# A search of sheets that contain tantalum for a given work function

The target is a work function of 5.8 eV, within 0.1 eV. The candidates are 10 sheets that contain tantalum. They are calculated one after the other with rVV10 in the unnamed code. The mean nearest-neighbour distance of every candidate has been calculated before. These values appear in the table.

```
candidate           form  mean nearest-neighbour distance (Å)
TaWMoS6         2 layers                                 2.44
TaS2            3 layers                                 2.50
Ti2TaSe6    single layer                                 2.59
ZrTaSn2Se8  single layer                                 2.69
TaMo4Se10       2 layers                                 2.57
Ta3NbS8     single layer                                 2.50
TaMoSe4         5 layers                                 2.59
Ta5Te2          2 layers                                 2.91
TaSnTe4         2 layers                                 2.85
Hf3TaSe6S2      2 layers                                 2.62
```

We rely on a trend seen in sheets that contain tantalum. There, the work function is mostly smaller when the mean nearest-neighbour distance is larger. The trend applies only to sheets that contain tantalum.

The first candidate is TaSnTe4. Its work function comes out at 5.2 eV. The value falls short. A smaller mean nearest-neighbour distance should help, so ZrTaSn2Se8 (2.69 Å) is next. It gives 5.6 eV. A straight line through the two latest results hits the target at a mean nearest-neighbour distance of roughly 2.61 Å. The best match left is Hf3TaSe6S2 with 2.62 Å. Its value is 5.1 eV. The result for Hf3TaSe6S2 moved away from the target, against the rule of thumb. So the mean nearest-neighbour distance is not all that counts. The search continues. Since the result is too low, the next choice is TaS2, with a smaller mean nearest-neighbour distance of 2.50 Å. The calculation gives 5.2 eV. Below target. We move to a smaller mean nearest-neighbour distance and calculate TaWMoS6, at 2.44 Å. This gives 5.9 eV. Its result meets the target of 5.8 eV. This crystal is the answer.